We seek, among 9 crystals that contain tungsten, one with a formation energy of -0.13 eV/atom (tolerance 0.02 eV/atom). Candidates are calculated one by one with MACE-MPA-0 in MACE 0.3.16.

Earlier calculations give the volume per atom of each candidate, listed below.

| candidate | volume per atom (Å³) |
|---|---|
| Ta6WSi7 (C2/m) | 15.7 |
| NbW2 (CdI2 type) | 17.1 |
| Ta6WC7 (C2/m) | 11.1 |
| Ta6WGe7 (C2/m) | 17.7 |
| Pd2W3Si4 (C2/m) | 14.1 |
| Ta2WSi6 (C222) | 14.1 |
| TiAl2Co2W (P-4m2) | 13.4 |
| NbW2Si5Ge (Cm) | 14.1 |
| NbWSi4 (C2/m) | 14.0 |

For crystals that contain tungsten, earlier results show the formation energy is mostly higher where the volume per atom is larger. That points the way. The first candidate is NbWSi4. Its formation energy comes out at -0.42 eV/atom. Below target, so the next candidate has a larger volume per atom. This is Ta6WSi7, at 15.7 Å³, giving -0.10 eV/atom. Too high, so Pd2W3Si4 is tried next, with its smaller volume per atom of 14.1 Å³. Result: -0.13 eV/atom. The target of -0.13 eV/atom is met by Pd2W3Si4 (-0.13 eV/atom), after three runs.